Among 14 crystals that contain hafnium, the crystal with a band gap of 0.472 eV, within 0.090 eV, was searched for by calculating candidates individually with PBE in CP2K. The structures were not relaxed in this step but had already been optimised with PBE+D3(BJ).

The following table gives the known mean atomic mass of each candidate.

```
candidate       structure  mean atomic mass (u)
ZrHfP2Cl2              Pm                  67.1
Hf3SnSe8            P-3m1                 107.2
Hf2SnS6             P-3m1                  74.2
Zr4HfSe5S5           P3m1                  73.2
ZrHfV2S8             C2/m                  52.3
Hf2SnSe6            P-3m1                 105.5
ZrHf2S6             P-3m1                  71.2
Hf3Sn3Te4Se2S6         P3                  97.4
HfTiF8                 P2                  37.8
ZrHf2SeS5              Cm                  76.4
HfTi4Se10           P-3m1                  77.3
HfTiCl8                P2                  51.0
Hf3TiS8             P-3m1                  70.0
Hf2SnTe6            P-3m1                 137.9
```

In previous work on crystals that contain hafnium, crystals with a higher mean atomic mass were found for the most part to have a smaller band gap. This observation informed the order in which candidates were examined.

The initial candidate was Hf2SnTe6, whose band gap came out at 0.000 eV.

Since the value was too low, Hf3SnSe8 was calculated next, its mean atomic mass of 107.2 u being lower. The result was 0.323 eV.

Linear estimation from the two most recent results points to a mean atomic mass of about 93.0 u. Among the remaining crystals, Hf3Sn3Te4Se2S6, with 97.4 u, is closest and gave 0.000 eV.

Contrary to the rule of thumb, the value for Hf3Sn3Te4Se2S6 lies further from the target, so the mean atomic mass is not all that matters. The search was continued. Since the value was too low, HfTi4Se10 was calculated next, its mean atomic mass of 77.3 u being lower. The result was 0.000 eV.

To raise the value, a candidate with a lower mean atomic mass was selected. Hf3TiS8, with 70.0 u, gave 0.419 eV.

Hf3TiS8, at 0.419 eV, fulfils the criterion, and the search concluded after five runs.